### Searching crystals that contain zirconium for a target volume per atom

Which of 11 crystals that contain zirconium has a volume per atom of 15.0 Å³, within 0.3 Å³? The volume per atom is calculated with MACE-MPA-0 in MACE, one candidate at a time.

Each candidate's mean atomic mass is known beforehand and is shown in the following table.

```
candidate     structure  mean atomic mass (u)
SrZrAl2O6         P-3m1                 32.88
ZrTi3Si2Ge2          Pm                 54.53
Zr2InMo2Te8        Imm2                116.15
ZrTi2N3            P2/m                 38.16
Sr2ZrHfO6          Pmna                 54.09
BaCaZrNbO6           Cm                 45.75
ZrRh          CsCl type                 97.07
ZrTaNb4N6          P3m1                 60.65
Zr2HfSi2GeN8         Cm                 42.99
ZrZn2Al          P4/mmm                 62.24
Sr2ZrSnO6          P4/m                 48.12
```

Among crystals that contain zirconium, a higher mean atomic mass has mostly gone with a larger volume per atom in earlier results, and the search uses this as a guide.

1. Starting with Sr2ZrSnO6, the calculation gives 14.1 Å³.
2. This is below the target, and ZrTi3Si2Ge2 is chosen next for its higher mean atomic mass of 54.53 u. It yields 16.1 Å³.
3. A straight line through the last two results puts the target at a mean atomic mass of about 51.00 u. Of the candidates left, Sr2ZrHfO6 comes nearest (54.09 u), and it gives 14.2 Å³.

Taken together, the results so far and the rule that guided the search place the mean atomic mass of the wanted crystal between 54.09 u and 54.53 u. None of the candidates still untried falls within that interval, so the search ends here after three runs. The closest result was that of Sr2ZrHfO6, at 14.2 Å³.